**Selecting a crystal from crystals of space group R-3 by its minimum direct gap**

Which of 13 crystals of space group R-3 has a minimum direct gap of 1.9 eV, within 0.1 eV? We calculate the minimum direct gap one candidate at a time with LDA in CP2K.

Values of the volume per atom from earlier calculations are available for all candidates and appear in the table that follows.

| candidate | volume per atom (Å³) |
|---|---|
| ZnCdC2O6 | 10.0 |
| MgSnB2O6 | 9.4 |
| Y2SnPbO6 | 14.7 |
| C | 5.5 |
| CaSnO3 | 13.0 |
| KSbO3 | 15.1 |
| SbI3 | 38.9 |
| ScAl3O6 | 9.5 |
| Sc2SnPbO6 | 13.6 |
| La2SnPbO6 | 15.3 |
| Sc2O3 | 11.8 |
| InTlB2O6 | 10.8 |
| Al2O3 | 8.7 |

Previous results for crystals of space group R-3 suggest that their minimum direct gap mostly falls as the volume per atom rises, being smaller where the volume per atom is larger. This relation guided which candidates were tried.

The search starts with Sc2SnPbO6, for which the minimum direct gap is 3.3 eV.

To bring the result down, we choose a crystal with a larger volume per atom, La2SnPbO6 at 15.3 Å³, which gives 2.6 eV.

This is too high, so a crystal with a larger volume per atom comes next: SbI3, whose volume per atom is 38.9 Å³. It gives 1.9 eV.

Its value matches the target of 1.9 eV within the tolerance, so this crystal is the one the search was looking for.